Of 10 crystals that contain silicon, one with a band gap of 3.229 eV, within 0.100 eV, is sought. Each candidate is calculated in turn with PBEsol in VASP. Values of formation energy from earlier calculations are as follows.

| candidate | structure | formation energy (eV/atom) |
|---|---|---|
| NbAlSi2O8 | I-4m2 | −2.79 |
| Si2Ge3SnN8 | C2 | −0.41 |
| Co5PtSi3 | Amm2 | −0.42 |
| Ni6Si2B | P-62m | −0.55 |
| CoSi2 | P6/mmm | 0.22 |
| Ti2GaSi | P6_3/mmc | −0.34 |
| AlSiP | R3m | −0.33 |
| ZnCdSiO4 | I2_12_12_1 | −1.97 |
| La4Si3O12 | R-3m | −3.23 |
| Si6GeC3 | R3m | 0.29 |

Among crystals that contain silicon, a higher formation energy has mostly gone with a smaller band gap in earlier results. The choice of candidate follows this trend. Starting with Si2Ge3SnN8, the band gap comes out as 1.923 eV. Since the last result is too low, the next candidate has a lower formation energy: Ni6Si2B, at −0.55 eV/atom, giving 0.000 eV. Result for Ni6Si2B: further from the target, against expectation from formation energy. The search continues nonetheless. Since the last result is too low, the next candidate has a lower formation energy: La4Si3O12, at −3.23 eV/atom, giving 4.003 eV. The last two results, joined by a straight line, place the target near a formation energy of −2.71 eV/atom. NbAlSi2O8, with −2.79 eV/atom, comes nearest and gives 3.169 eV. The target is 3.229 eV, and this crystal meets it. Total: four runs.